Which of 14 point defects in crystals that contain zirconium has a substitution energy of -1.8 eV, within 0.3 eV? The substitution energy is calculated with SevenNet-l3i5 in SevenNet 0.13.0, one candidate at a time.

From earlier calculations, the candidates have the following values of change in volume per atom.

```
candidate,crystal structure,defect,change in volume (%)
Zr3HfCN3,R3m,"S-doped, cell of 32 atoms",2.51
Zr4HfC2N3,Cm,"O-doped, cell of 30 atoms",-0.46
ZrHfN2,P-3m1,"Bi-doped, cell of 32 atoms",2.35
ZrHf2CN,R3m,"B-doped, cell of 35 atoms",1.17
ZrHf2C3,P-3m1,"Ti-doped, cell of 24 atoms",-1.77
Zr2HfN3,P-3m1,"O-doped, cell of 36 atoms",-0.16
Zr6CN3,R3,"O-doped, cell of 30 atoms",-0.52
ZrHf2Ta3N6,P3m1,"S-doped, cell of 48 atoms",1.52
Sr2ZrTiO6,I4/m,"Nb-doped, cell of 40 atoms",-0.45
Zr3InN2,P6_3/mmc,"P-doped, cell of 36 atoms",2.06
Sr2ZrHfO6,I4/m,"Cl-doped, cell of 40 atoms",2.75
ZrTiSeC,R3m,"Te-doped, cell of 28 atoms",1.96
ZrO2,P4_2/mnm,"N-doped, cell of 24 atoms",0.65
Zr3CN,R3c,"O-doped, cell of 30 atoms",-0.75
```

The choice is guided by earlier results for point defects in crystals that contain zirconium: in these, a larger change in volume per atom mostly accompanies a higher substitution energy.

First, O-doped Zr4HfC2N3 is calculated, giving -3.1 eV. Since the result is too low, O-doped Zr2HfN3 is chosen next for its larger change in volume per atom of -0.16 %. The result is -1.8 eV. The crystal therefore meets the requirement, and the search stops after two runs.